**Finding the biaxial strain in the (11-20) plane that gives NaLiNb2O6 (R3) a chosen density**

For NaLiNb2O6 (R3) we are looking for the biaxial strain in the (11-20) plane that gives a density of 4.447 g/cm³, with a tolerance of 0.010 g/cm³. The calculations use PBEsol in VASP 6.6.1. Keep in mind that runs are possible only at -1.5, 0, +1.5 and +3 %, and at no other setting.

The first run is at 0 %, and it gives 4.352 g/cm³.

The result is too low. It helps to recall that stretching a crystal usually lowers its density. Following that, we try -1.5 %, which gives 4.441 g/cm³.

This result is close enough to the target of 4.447 g/cm³, which ends the search.